# Worked example: choosing from crystals that contain arsenic by density

Here we search 14 crystals that contain arsenic for a density of 4.14 g/cm³, allowing 0.10 g/cm³ either way. Every calculation is a CHGNet 0.3.0 run in the chgnet package, made for one candidate before moving on.

The table lists the candidates together with their mean atomic masses, which are already known.

| candidate | mean atomic mass (u) |
|---|---|
| AlIn3As2P2 (Cm) | 73 |
| VAsO4 (Cmcm) | 32 |
| GaInAs2 (R-3m) | 84 |
| VMnAsP (P3m1) | 53 |
| Al8Sb4AsP3 (R3m) | 54 |
| Nb6AsP5 (C2) | 66 |
| Al3AsP2 (Imm2) | 36 |
| KFe2As2 (I4/mmm) | 60 |
| NbAs (WC type) | 84 |
| Ga3AlAs4 (P-43m) | 67 |
| Al3Ga2As5 (I-4m2) | 60 |
| Al3InAs2P2 (Amm2) | 51 |
| In4As3P (P-43m) | 89 |
| Ga2SbAs (P-4m2) | 84 |

Previous results for crystals that contain arsenic suggest that a higher mean atomic mass generally accompanies a higher density. The choice of candidate is guided by this. Starting with GaInAs2, the calculation gives 6.27 g/cm³. That is too high, so we turn to a crystal with a lower mean atomic mass: Al8Sb4AsP3, whose mean atomic mass is 54 u. It gives 3.63 g/cm³. To bring the value up, we move to Al3Ga2As5, whose mean atomic mass of 60 u is higher. Its result is 4.18 g/cm³. That matches the target of 4.14 g/cm³, so this crystal is the one sought.